**Adjusting strain along [001] under uniaxial stress to reach a target band gap for MgZnO2 (P4mm)**

Using vdW-DF-cx in SIESTA 5.4.2, I search for the strain along [001] under uniaxial stress that gives MgZnO2 (P4mm) a band gap of 2.159 eV, with a tolerance of 0.010 eV. The geometries come from a prior relaxation carried out with PBEsol. Calculations can be run at -1.5, -0.75, 0, +0.75 and +1.5 %, but not at values in between or beyond these.

The first run, at 0 %, gives 2.052 eV. Since the result is too low and one point does not show the direction, I add a run at -0.75 %. It yields 2.104 eV.

A linear estimate from the last two runs puts the target near -1.54 %, so I run at -1.5 %, the closest setting available. It gives 2.158 eV. This result is close enough to the target of 2.159 eV, and I end the search after three runs.

The following table gives the complete sequence of runs, in the order I ran them.

\begin{tabular}{lr}
\hline
strain (\%) & band gap (eV) \\
\hline
0 & 2.052 \\
-0.75 & 2.104 \\
-1.5 & 2.158 \\
\hline
\end{tabular}